At which shear strain between [100] and [010] does the minimum direct gap of GaInN2 (Cm) reach 0.33 eV, to within 0.01 eV? Calculations with PBEsol in VASP answer the question. The available runs cover 0, +1.8, +3.6 and +5.4 % and nothing in between.

We start at 0 % and obtain 0.46 eV.

The search began at one boundary of the settings, where the value proved too high. Moving to the only side left, it tries +3.6 % and finds 0.38 eV.

Drawing a straight line through the last two points puts the target near +5.8 %. The closest setting we can use is +5.4 %, and it yields 0.33 eV.

This lies close enough to the target to end the search.